Objective: a band gap of 0.84 eV ± 0.01 eV for CaAg2S2 (P-3m1), reached by adjusting the pressure. Method: WC+SOC, run in GPAW 26.7.0. The crystal structures were relaxed with HSE06 beforehand. No settings other than 0, 5, 10 and 20 GPa can be run.

At 0 GPa, the first calculation yields 0.66 eV. Setting 5 GPa was chosen next. The first run, at the end of the available range, had given a value below the target, which leaves only settings on one side. The run with 5 GPa gives 0.76 eV.

By a linear estimate the target lies at about 9.0 GPa. The nearest setting, 10 GPa, is run next and gives 0.84 eV. The search ends here, since the result is close enough to the target. Total: three runs.